Which of these 12 crystals that contain oxygen has a band gap of 2.1 eV, within 0.2 eV? We'll check them one by one, using r2SCAN+rVV10 in the unnamed code.

The table below shows the formation energy for each candidate. We have these from earlier calculations.

| candidate | structure | formation energy (eV/atom) |
|---|---|---|
| Zr2TiGeO8 | I-4 | -3.2425 |
| Mg5CdPb6O12 | I4mm | -1.7096 |
| SrPdS2O | Cmcm | -1.2079 |
| ScBO3 | R-3c | -3.3298 |
| ScAlO3 | R3c | -3.6011 |
| La3ScO6 | Cm | -3.7043 |
| CrTeO6 | Pm | -1.1222 |
| Sr3Fe2CuO6 | P4/mmm | -2.1841 |
| Sr2ZrHfO6 | Fm-3m | -3.6399 |
| Nb6PbO16 | Amm2 | -2.7994 |
| Zr2SiGeO8 | I-4 | -3.1484 |
| Sc2GaInO6 | R3 | -2.9299 |

We look at earlier results for crystals that contain oxygen. Those with a higher formation energy mostly show a smaller band gap. So we choose with that in mind.

Start with ScBO3. It comes out at 4.8 eV. The value is too high, so we move to a higher formation energy. We take Sr3Fe2CuO6 (-2.1841 eV/atom) and get 0.0 eV. Put a straight line through the last two results. It puts the target at a formation energy of about -2.6853 eV/atom. Of those left, Nb6PbO16 comes closest, at -2.7994 eV/atom. It gives 2.1 eV. So this is the crystal we were looking for.